# Which of the crystals that contain yttrium has the wanted effective electron mass

Among 13 crystals that contain yttrium, we look for an effective electron mass of 0.389 mₑ, within 0.030 mₑ. Calculations with PBE in GPAW 26.7.0 test the candidates one after another. All structures come from an earlier relaxation with PBEsol. Earlier calculations give the minimum direct gap of each candidate. The table lists them.

```
candidate,structure,minimum direct gap (eV)
Y2SiGeO7,C2/m,4.59
YSc2Al3N6,C2/m,0.73
Y2SiGeO7,Cm,4.62
Y2MoGeS8,I-4m2,0.79
LuYH6O6,P-6,3.95
Y2GaN3,P3m1,1.05
La2LuYO6,P3m1,4.23
LuYO3,P-3m1,4.32
YAlGa2N4,Pm,1.89
YScH6O6,P-6,4.27
CaY2Se4,spinel,2.13
YInH6O6,P-6,3.11
Y2Ga3InN6,P31m,1.29
```

Among crystals that contain yttrium, a larger minimum direct gap mostly goes with a larger effective electron mass. Earlier results show this. We use it to pick the next candidate.

We start with LuYH6O6. The result is 0.525 mₑ. Above target, so the search turns to a smaller minimum direct gap. YInH6O6 has 3.11 eV and gives 0.388 mₑ. This is close enough to 0.389 mₑ. The answer is YInH6O6, with 0.388 mₑ, after two runs.